**Pressure as a route to a target band gap in ZnSn3O4 (P4mm)**

At which pressure does the band gap of ZnSn3O4 (P4mm) reach 1.418 eV, within 0.030 eV? Calculations with HSE06@PBE in GPAW answer this. Relaxation of the structures was done earlier, using rev-vdW-DF2. A run can be set up at 0, 0.5, 1 and 2 GPa, but not at any other setting.

The search starts at 0 GPa. The result is 1.728 eV. An end setting was tried first, and the value it gave lies above the target. The remaining candidates are therefore all on one side. 1 GPa is next and yields 1.435 eV. That lies within the tolerance around the target of 1.418 eV. The search stops here.